The goal is the biaxial strain in the (11-20) plane that brings the minimum direct gap of AlCuO2 (P6_3/mmc) to 2.794 eV, within 0.005 eV. We calculate with r2SCAN in the unnamed code. A run is possible at -3.6, -2.4, -1.2 and 0 %, and at no setting in between or beyond.

A first run at 0 % returns 2.826 eV. A value that is too high at the outermost setting leaves only one direction open. The search therefore tries -2.4 % next and obtains 2.761 eV. Drawing a straight line through the last two results, we expect the target at about -1.2 %. The run at -1.2 %, the nearest option, yields 2.795 eV. The target, 2.794 eV, is reached within the tolerance, and the search stops.